Finding a target Grüneisen parameter among crystals of two elements

In this exercise I search 14 crystals of two elements for a Grüneisen parameter of 2.24, within 0.06, calculating one candidate at a time with PET-OMAD-S in UPET. From earlier calculations I already know the bulk modulus of every candidate:

\begin{tabular}{lr}
\hline
candidate & bulk modulus (GPa) \\
\hline
BaAl4 (I4/mmm) & 50.00 \\
Si5Sn3 (P-4m2) & 63.54 \\
IrRu (P4/mmm) & 344.91 \\
Ta3Sb (Pm-3n) & 187.80 \\
TaRh (P4/mmm) & 234.71 \\
NiCu (P4/mmm) & 189.87 \\
CaAl2 (cubic Laves) & 54.33 \\
Ti2Ag (I4/mmm) & 104.13 \\
YPt3 (Cu3Au type) & 177.74 \\
NbIr3 (Cu3Au type) & 304.24 \\
VSe (WC type) & 146.73 \\
GeTe (R3m) & 40.05 \\
SrGa2 (P6/mmm) & 39.71 \\
InCu3 (Cu3Au type) & 116.27 \\
\hline
\end{tabular}

To pick candidates, I rely on what earlier results show for crystals of two elements: those with a higher bulk modulus mostly have a larger Grüneisen parameter.

Starting with Ta3Sb, I find 1.98.

This is too low, so I take a crystal with a higher bulk modulus next: TaRh, whose bulk modulus is 234.71 GPa. It gives 2.59.

From a linear estimate through the last two results, I expect the target near a bulk modulus of 207.79 GPa. The closest remaining candidate is NiCu, at 189.87 GPa. It yields 2.25.

That fits 2.24 within the tolerance, and the search ends after three runs.